### Target density of states near the Fermi level in crystals that contain silver

Search among 11 crystals that contain silver for a density of states near the Fermi level of 0.26 states/eV per atom (tolerance 0.01 states/eV per atom). Each candidate run separately, PBEsol in VASP 6.6.1. Crystal structures were relaxed with r2SCAN before these calculations.

Candidates with their known mean atomic mass:

\begin{tabular}{lrr}
\hline
candidate & structure & mean atomic mass (u) \\
\hline
AgW2 & Cmmm & 158.52 \\
Ag5PdSn2 & Pmm2 & 110.40 \\
Zn3Ag3Si2 & Pmm2 & 71.99 \\
Al2Cu5Ag & R-3m & 59.95 \\
CuAg5Sn2 & Pmm2 & 105.04 \\
Ag2HN & R3m & 57.69 \\
Ag5AuSn2 & Pmm2 & 121.72 \\
InAg6Sn & Pmm2 & 110.09 \\
Zn3Ag3Sn2 & Pmm2 & 94.65 \\
Zn3Ag3Pb2 & Pmm2 & 116.77 \\
Ta2Ag & Cmmm & 156.59 \\
\hline
\end{tabular}

Guide for the search: in earlier results for crystals that contain silver, density of states near the Fermi level mostly rises with mean atomic mass, a higher mean atomic mass going with a higher density of states near the Fermi level. Run 1, Zn3Ag3Pb2: density of states near the Fermi level 0.33 states/eV per atom. Too high, so the search moves to a lower mean atomic mass. CuAg5Sn2, with 105.04 u, gives 0.29 states/eV per atom. From the last two results, linearly, target at mean atomic mass ≈ 96.24 u. Zn3Ag3Sn2 comes closest with 94.65 u and gives 0.30 states/eV per atom. Away from the target with Zn3Ag3Sn2, contrary to what mean atomic mass suggested. Continuing the search. To bring the value down I take Zn3Ag3Si2, whose mean atomic mass of 71.99 u is lower. It yields 0.32 states/eV per atom. Zn3Ag3Si2 moved the result away from the target, against the rule of thumb. Mean atomic mass does not decide alone. Search continues. Since the value is too high, we try Al2Cu5Ag, which has a lower mean atomic mass (59.95 u). Result: 0.27 states/eV per atom. That meets the target of 0.26 states/eV per atom, so this crystal is the one looked for. Stopped after five runs.